The strain along a shortest lattice vector under uniaxial stress required for As2Se3 (single layer) to have a band gap of 1.514 eV, within a tolerance of 0.008 eV, is found through a series of PBE calculations in GPAW 26.7.0. A relaxation with PBEsol preceded these calculations and supplied the crystal structures. Runs can be carried out at -1.6, -0.8, 0, +0.8 and +1.6 %, and at no other setting.

The first run, at 0 %, gives 1.594 eV. This value is too high, and a single run does not show which direction to take, so a second run is made at +1.6 %. It gives 1.668 eV. Following a straight line through the two latest results leads to about −1.73 %. The nearest setting, −1.6 %, produces 1.512 eV. This satisfies the tolerance, which concludes the search.